### Selecting from crystals of space group Cmmm by density of states near the Fermi level

Among 8 crystals of space group Cmmm, a crystal with a density of states near the Fermi level of 0.41 states/eV per atom, within 0.04 states/eV per atom, was sought. Candidates were calculated one after another with MS2 in GPAW 26.7.0. These calculations were based on structures that had earlier been relaxed with PBEsol. The following table lists the known mean atomic mass of each candidate.

| candidate | mean atomic mass (u) |
|---|---|
| NbCoO4 | 36.0 |
| CoNi3 | 58.8 |
| CoCu3 | 62.4 |
| HfVSe4 | 90.9 |
| SrLa | 113.3 |
| MnMo | 75.4 |
| HfTiSe4 | 90.4 |
| TiMo | 71.9 |

In selecting candidates, I relied on the trend found earlier for crystals of space group Cmmm: those with a higher mean atomic mass mostly showed a higher density of states near the Fermi level. Starting with TiMo, the density of states near the Fermi level was found to be 1.11 states/eV per atom. The result was too high. A candidate with a lower mean atomic mass was therefore chosen, NbCoO4 at 36.0 u, and it gave 0.09 states/eV per atom. To bring the value up, the search moved to a higher mean atomic mass: CoNi3, with 58.8 u, gave 0.34 states/eV per atom. The last two results, joined by a straight line, pointed to a mean atomic mass of about 65.2 u. The nearest remaining candidate, CoCu3 with 62.4 u, gave 0.40 states/eV per atom. With this result the crystal being looked for had been found, after four runs.